**Finding the pressure at which RbIn2MoF6 (Fm-3m) reaches a target change in volume per atom**

For RbIn2MoF6 (Fm-3m), the question was which pressure would bring the change in volume per atom to −11.29 %, within 0.40 %. Runs with MACE-MPA-0 in MACE were made to settle it. Runs could be carried out only at 2, 4, 6 and 8 GPa, so the search was restricted to these settings.

The first run, at 2 GPa, gave −3.81 %. With the first run at the end of the available range and its result too high, every remaining candidate lay on one side. We took 4 GPa next and obtained −6.54 %.

The linear estimate from the last two runs was about 7.5 GPa. The closest setting available was 8 GPa, and it gave −11.05 %. This was within the tolerance of the target, and the search ended after three runs.